Search over pressure for a chosen density of Ga3InO6 (Cm)

Using GFN1-xTB in tblite, I searched for the pressure at which Ga3InO6 (Cm) has a density of 6.13 g/cm³, to within 0.02 g/cm³. The available runs cover 0, 2.5, 5 and 7.5 GPa and nothing in between.

Starting at 0 GPa, I obtain 5.88 g/cm³.

With the value too low, I used what is known from physics: pressure raises the density. That pointed me to 5 GPa, and the run gave 6.13 g/cm³. That is within the tolerance, so I ended the search here after two runs.